Finding the right strain along [001] under uniaxial stress for a chosen volume per atom in ZrTiSi2 (Pmc2_1)

For ZrTiSi2 (Pmc2_1), the aim is a volume per atom of 16.091 Å³, within 0.010 Å³. The question is what strain along [001] under uniaxial stress gets there, and PBEsol calculations in VASP answer it. Not every setting is open to calculation. Runs can be carried out at -1, 0, +1 and +2 % only.

A first calculation is made at 0 %. It returns 16.020 Å³. It is well established that stretching a crystal usually gives it more volume. Given that the current value is too low, +2 % is the natural next choice, and it yields 16.161 Å³. Drawing a straight line through the last two results points to roughly +1.0 %. The closest setting on offer, +1 %, yields 16.090 Å³. With that, the target of 16.091 Å³ is met within the tolerance after three runs.